### Biaxial strain in the (100) plane as a means to set the volume per atom of SnSiO4 (Cmmm)

At which biaxial strain in the (100) plane does the volume per atom of SnSiO4 (Cmmm) reach 10.50 Å³, within 0.03 Å³? We answer this with PBE calculations in VASP 6.6.1. Calculations are available only at -1.6, -0.8, 0, +0.8 and +1.6 %.

Starting at -1.6 % gives 9.98 Å³. The current value is too low, and stretching a crystal usually gives it more volume. The search therefore moves to 0 %, with 10.22 Å³. A straight line through the last two runs reaches the target at about +1.87 %. The nearest available setting, +1.6 %, gives 10.48 Å³. This satisfies the tolerance, and the search is complete after three runs.